Adjusting the density of Zn6Cd2Se3S5 (P3m1) by biaxial strain in the (11-20) plane

The question addressed here is which biaxial strain in the (11-20) plane gives Zn6Cd2Se3S5 (P3m1) a density of 4.526 g/cm³, with a tolerance of 0.005 g/cm³. The answer is obtained from MACE-MPA-0 calculations in MACE. Calculations are available only at the following settings: 0, +0.5, +1 and +1.5 %.

Starting at +1 %, the value obtained is 4.537 g/cm³.

At this stage the result is too high. It is known that stretching a crystal usually lowers its density. The search therefore moves to +1.5 %, where the calculated value is 4.510 g/cm³.

The target of 4.526 g/cm³ lies between the results for +1 % and +1.5 %, which are neighbouring settings, but neither result is within the tolerance. The closer of the two is +1 %, with 4.537 g/cm³. Linear interpolation between the two results places the target at about +1.20 %.